Objective: a longitudinal speed of sound of 4.04 km/s ± 0.20 km/s among 9 crystals of two elements. Method: PET-MAD-S 1.6 in UPET, one candidate per run.

The table below gives the mean atomic mass of every candidate, known in advance.

```
candidate,structure,mean atomic mass (u)
Al2Sn,Immm,57.6
NbMo2,Fmmm,94.9
NbAs,NiAs type,83.9
V2Al,I4/mmm,43.0
CuAg3,Cu3Au type,96.8
SiGe,NiAs type,50.4
CrN,WC type,33.0
Ti4Al3,P6_3/m,38.9
MgO,zinc blende,20.2
```

For crystals of two elements, earlier results link a higher mean atomic mass to a mostly lower longitudinal speed of sound. The next candidate is chosen on that basis.

Run 1: V2Al, 6.84 km/s.

This is too high, so a crystal with a higher mean atomic mass is next: NbMo2, with 94.9 u. It gives 5.24 km/s.

The value exceeds the target. Next is CuAg3, which has a higher mean atomic mass (96.8 u). Result: 3.95 km/s.

The search ends with CuAg3, which gives 3.95 km/s. Three runs were needed.